## A screen of crystals that contain aluminium by elastic constant C12

The question here is which of 11 crystals that contain aluminium reaches an elastic constant C12 of 185 GPa, within 6 GPa. Candidates are calculated one after the other with LDA, using CP2K.

Previous calculations provide the formation energy of each candidate. They are summarised in the table below.

| candidate | formation energy (eV/atom) |
|---|---|
| AlB2AsP2 (I-4m2) | -0.204 |
| AlGaAg2Se4 (I-4) | -0.499 |
| Al4P3N (P-43m) | -0.739 |
| Al2BiAs (P3m1) | -0.177 |
| AlGa2As3 (P3m1) | -0.384 |
| AlB3P2N2 (P-6m2) | -0.207 |
| ScAlO3 (R3c) | -3.629 |
| GaAl3As4 (P-43m) | -0.455 |
| LaAlHg2 (Heusler) | -0.462 |
| AlIn2Sb3 (P3m1) | -0.128 |
| AlIn2Sb2As (P3m1) | -0.172 |

Within crystals that contain aluminium, previous results show an opposite trend between the two properties: as the formation energy increases, the elastic constant C12 mostly decreases. The next candidate is chosen with this in mind.

The first candidate is AlIn2Sb2As, and its elastic constant C12 comes out as 37 GPa. That is below the target. The next candidate therefore has a lower formation energy: ScAlO3, at -3.629 eV/atom, which gives 188 GPa. With this result the search is complete. It took two runs in total.